**Tuning the minimum direct gap of InAlN2 (R-3m) through the strain along [0001] under uniaxial stress**

The aim of this part of the work was to locate the strain along [0001] under uniaxial stress for which the minimum direct gap of InAlN2 (R-3m) equals 2.411 eV within a tolerance of 0.007 eV. The calculations were carried out with PBEsol in Elk. Structural relaxation had been carried out separately with LDA before the properties were computed. Since runs are possible only at 0, +0.75, +1.5 and +2.25 %, the answer is restricted to these values.

The first calculation, at 0 %, gives 2.434 eV. With the first run at the edge of the range giving too high a value, the search could continue in one direction only, and the run at +0.75 % then gave 2.416 eV. This is close enough to the target of 2.411 eV to fall within the tolerance, which ended the search.